## Among crystals of space group I4/mmm, one crystal with the wanted minimum direct gap

Among 9 crystals of space group I4/mmm, a crystal is sought whose minimum direct gap is 7.152 eV, within 0.100 eV. Each candidate is calculated in turn with HSE06@PBE, using GPAW 26.7.0. The crystal structures had been relaxed beforehand with a different method, r2SCAN. The table below gives the known mean atomic mass of every candidate.

```
candidate    mean atomic mass (u)
CsAgO                        85.6
Ca4Bi2O                      84.9
KAgO                         54.3
K2CdCl4                      47.5
NaAgO                        49.0
RbAgO                        69.8
SiO2                         20.0
Lu2MgO4                      62.6
Cs2Pb2BrCl5                  93.7
```

For crystals of space group I4/mmm, previous results indicate that the minimum direct gap is mostly smaller where the mean atomic mass is higher. Candidates are chosen accordingly.

For the first candidate, RbAgO, the minimum direct gap is found to be 2.980 eV.

This is too low, so a crystal with a lower mean atomic mass is taken next: SiO2, whose mean atomic mass is 20.0 u. It gives 7.195 eV.

This crystal is the one sought, and the search ends here.